Question: at which strain along [010] under uniaxial stress does the maximum zone-centre phonon frequency without LO shift of Ba2SrTi3O9 (Pmm2) reach 724.6 cm⁻¹, within 4.0 cm⁻¹? Answered by calculations with MACE-MPA-0 in MACE 0.3.16. Restriction: the setting is limited to -1, 0, +1 and +2 %.

Starting at 0 %: 750.5 cm⁻¹.

Above the target, with no direction known from a single run. Run 2, at +1 %: 726.5 cm⁻¹.

The target is 724.6 cm⁻¹, and this result is within the tolerance. Total: two runs.